## A search of crystals of space group P-4m2 for a specified density

From 11 crystals of space group P-4m2, a crystal is to be identified whose density is 8.48 g/cm³, within 0.20 g/cm³. The density is obtained one candidate at a time from PET-OMAD-S calculations in UPET 0.3.1. The table below lists the mean atomic mass of each candidate, which is already known.

```
candidate     mean atomic mass (u)
GaBSb2                       81.01
LaTaO4                       63.98
HfNbO4                       55.90
GaBAs2                       57.59
GaBP2                        35.62
AlIn3P4                      61.92
Ca6As2Br3Cl3                 52.60
Si2GeSn                      61.88
ZnCdO2                       52.45
Nb5VAs2                      83.16
Na2InCuP2                    47.72
```

Among crystals of space group P-4m2, a higher mean atomic mass has in earlier results mostly gone with a higher density, and the search is guided accordingly.

The first candidate is GaBSb2, whose density comes out as 5.92 g/cm³. The value is too low. Taking Nb5VAs2 next, whose mean atomic mass is 83.16 u and thus higher, gives 8.65 g/cm³. This lies within the tolerance, and the crystal is accordingly the one sought.